Runs with PBE in FLEUR determine at which pressure the Fermi velocity of LiZr2Hf (Pmm2) comes to 2.613 ×10⁵ m/s, within 0.010 ×10⁵ m/s. All calculations used structures relaxed earlier with PBEsol. Runs are possible only at the following settings: 0, 1.5, 3, 4.5 and 6 GPa.

A first run at 0 GPa yields 2.455 ×10⁵ m/s. The result of the first run, made at an end of the range, is too low. Only settings on one side are left, and 1.5 GPa comes next, giving 2.506 ×10⁵ m/s. A linear estimate through the last two results gives about 4.6 GPa. Nearest available is 4.5 GPa: 2.620 ×10⁵ m/s. This is within the tolerance. The search is complete after three runs.